We look for the thickness of a film with (110) faces that brings the electron affinity of MgTe (rock salt) to 3.72 eV, allowing a tolerance of 0.04 eV. The calculations use r2SCAN in VASP. Calculations are available only at 4.2, 8.4, 12.5 and 16.7 Å, so the answer has to be one of these settings.

The search opens with a run at 12.5 Å, which gives 3.93 eV. The result lies above the target, and the direction is not yet known, so we add a run at 16.7 Å. It gives 4.04 eV.

We moved away from the target, so we reverse and run at 8.4 Å. The result is 3.72 eV. That is close enough to 3.72 eV, and the search stops after three runs.